For Mg2SeS (I-42d), we look for the share of Mg replaced by Zn at which the volume per atom equals 21.2 Å³ to within 0.2 Å³. Each run uses r2SCAN in the unnamed code. Runs are possible only at 0, 25, 50, 75 and 100 %, so the answer is limited to these settings.

At 75 %, the first result is 21.9 Å³.
The first value is too high, and one point gives no direction. The run at 25 % returns 23.6 Å³.
A linear estimate from the last two runs puts the target near 96 %. We run at 100 %, the closest available setting, and obtain 21.1 Å³.
That meets the target of 21.2 Å³ within the tolerance. The search ends after three runs.